Which of 10 crystals that contain rhodium has a longitudinal speed of sound of 6.064 km/s, within 0.060 km/s? Candidates are calculated one at a time with PBEsol in Quantum ESPRESSO. Volumes per atom for each candidate, from earlier calculations:

| candidate | structure | volume per atom (Å³) |
|---|---|---|
| SrRh2 | cubic Laves | 18.5 |
| Al4Rh3Ir | Im-3m | 13.2 |
| RhPb | R-3m | 19.0 |
| FeRh | CsCl type | 13.1 |
| AgRh3 | Cu3Au type | 14.3 |
| NbCo2Rh | P4/mmm | 12.5 |
| ScAlRh2 | P4/mmm | 14.5 |
| ScRh3 | Cu3Au type | 14.5 |
| NbRh | P4/mmm | 15.3 |
| MnRh | CsCl type | 13.4 |

For crystals that contain rhodium, past results show a larger volume per atom usually together with a lower longitudinal speed of sound. Candidates are picked accordingly.

1. Starting with SrRh2, the result is 4.587 km/s.
2. Too low. Next is ScAlRh2, which has a smaller volume per atom (14.5 Å³), giving 6.080 km/s.

That matches the target within tolerance, and the search ends with this crystal.